We're looking among 11 crystals that contain aluminium for one with a band gap of 3.42 eV, give or take 0.10 eV. Each candidate is calculated with AM05 in VASP 6.6.1, one after the other. The structures weren't relaxed again. They had been relaxed with HSE06 before.

What we already know for every candidate is the mean atomic mass, listed here.

| candidate | mean atomic mass (u) |
|---|---|
| LaLuAl2O6 (P4/mmm) | 46.38 |
| LuAlO3 (cubic perovskite) | 49.99 |
| NbAlO4 (C2/m) | 30.65 |
| LaAlO3 (cubic perovskite) | 42.78 |
| AlCuO2 (R-3m) | 30.63 |
| La3LuAl4O12 (Im-3m) | 44.58 |
| Al2B4Sb2As3P (Cm) | 49.71 |
| LaLu3Al4O12 (Im-3m) | 48.19 |
| AlCdAsS (R3m) | 61.59 |
| AlGaCu2O4 (P2/m) | 35.97 |
| AlGaCd2As2S2 (Pm) | 66.94 |

Among crystals that contain aluminium, a higher mean atomic mass has mostly gone with a smaller band gap in earlier results, so we can use the mean atomic mass as a guide.

So we try AlGaCd2As2S2 first, and the band gap is 0.86 eV. Since that's too low, we look for a lower mean atomic mass. For LaAlO3 the mean atomic mass is 42.78 u, and the result is 3.46 eV. So this crystal is the match, and the search ends after two runs.